The runs below search 11 films that contain oxygen for one whose electron affinity is 2.480 eV, allowing 0.100 eV either way. Each run covers one candidate and uses PBEsol in CP2K. Structural relaxation was done beforehand with r2SCAN, and the values here were calculated on those structures.

Earlier calculations give the band gap for every candidate, as shown in the following table.

```
candidate       crystal structure    film  band gap (eV)
AuO(001)                     C2/c   5.1 Å           0.20
Sr2ZrTiO6(100)               I4/m   5.6 Å           3.57
BaO2(001)                  I4/mmm  13.5 Å           2.17
HfO2(110)                I4_1/amd   8.4 Å           3.95
LaAlO3(11-20)                R-3c   8.0 Å           3.69
KClO3(010)                 P2_1/m  11.2 Å           5.12
KLaTiO4(100)               P4/nmm   9.5 Å           2.50
TaCrO4(110)                I4_1md   4.6 Å           0.87
LiHC2O2(010)                  P-1   4.7 Å           2.82
In2O3(0001)                  R-3c   7.3 Å           1.53
BiPO4(001)                   Cmcm   3.6 Å           3.11
```

Within films that contain oxygen, previous results show an opposite trend between the two properties: as the band gap increases, the electron affinity mostly decreases. The next candidate is chosen with this in mind.

The search begins with BiPO4(001), which gives 3.892 eV. To bring the result down, the search picks a crystal with a larger band gap: HfO2(110) (3.95 eV). It gives 2.424 eV. The search stops here, since this crystal is the one that was looked for.